For Ta2WMoSe8 (P3m1), the biaxial strain in the (0001) plane is varied until the calculated volume per atom equals 20.1 Å³ within 0.1 Å³. All runs use PBE+D3(BJ) in VASP. Calculations are available only at the following settings: -3, -1.5, 0, +1.5 and +3 %.

The search begins at 0 %, which gives 20.6 Å³. The value so far is too high. Since stretching a crystal usually gives it more volume, the next run uses −3 %, which gives 19.6 Å³. Using a linear estimate from the last two runs, the target lies at about −1.5 %. The nearest available setting, −1.5 %, gives 20.1 Å³. This meets the tolerance, and the search is complete after three runs.